For Ni4Si3Ge (R3), we look for the biaxial strain in the (0001) plane at which the density equals 6.72 g/cm³ to within 0.01 g/cm³. Each run uses PBE in VASP. Calculations can be done at -1, -0.5, 0, +0.5 and +1 % only, which sets the resolution of the answer.

The search begins at -1 %, which gives 6.85 g/cm³. Setting 0 % is tried next and gives 6.79 g/cm³. The choice follows from the last result being too high, since stretching a crystal usually lowers its density. Drawing a straight line through the last two points gives about +1.17 %. The nearest setting we can use, +1 %, yields 6.72 g/cm³. This is within the tolerance, so the search stops here.

All runs so far are collected below in the order they were carried out.

```
strain (%)	density (g/cm³)
-1	6.85
0	6.79
1	6.72
```